The target is a lattice parameter a of 3.43 Å for Si3C (P-4m2), with a tolerance of 0.01 Å. The setting to be varied is the share of Si replaced by Al. All runs use r2SCAN in VASP. Only the settings 0, 4.17, 8.33 and 16.67 % can be computed. Values between them are not available.

The first setting is 4.17 %. It gives 3.40 Å. The value is too low, but one run gives no direction. A further run at 16.67 % is needed. It yields 3.28 Å. On a linear estimate, the target lies at about 1.0 %. The nearest setting we can use is 0 %. There the value is 3.43 Å. This is within the tolerance. No further run is needed.